**Finding the right strain along [001] under uniaxial stress for a chosen minimum direct gap in Hf2GeN4 (I-42d)**

At which strain along [001] under uniaxial stress does the minimum direct gap of Hf2GeN4 (I-42d) reach 2.73 eV, give or take 0.01 eV? Calculations with HSE06 in the unnamed code can answer that. Results can be obtained for -2.4, -1.2, 0, +1.2 and +2.4 % and nothing in between.

The search opens at +2.4 %, with a result of 2.81 eV. The opening run sat at one end of the range of settings, and its value was too high. With only one direction left to explore, we move to 0 %, which produces 2.73 eV. With this result inside the tolerance, the search is complete after two runs.